Goal: find among 10 crystals of three elements one with a minimum direct gap of 1.82 eV within 0.06 eV. Candidates are calculated one after another using LAK in VASP. The crystal structures were relaxed beforehand with PBEsol.

The table lists the mean atomic mass of all candidates, known beforehand.

```
candidate	mean atomic mass (u)
SiCO4 (Cc)	17.3
YCuO2 (R-3m)	46.1
HfTiO4 (Pmmn)	48.4
NiCO3 (R-3c)	23.7
AlIn2P3 (I-4m2)	58.3
MgZn2O3 (P6_3mc)	33.8
ZnSn2O5 (Cmcm)	47.8
VTl3Se4 (I-43m)	122.5
ZnCd3Se4 (Cmmm)	89.8
HfGeO4 (P-4m2)	52.5
```

Known trend for crystals of three elements: as mean atomic mass rises, minimum direct gap mostly falls. The choice of candidates follows this. The first candidate is SiCO4. Its minimum direct gap comes out as 7.62 eV. The result is above the target. VTl3Se4 has a higher mean atomic mass (122.5 u) and is tried next. It gives 1.84 eV. This crystal fits. The search is complete after two runs.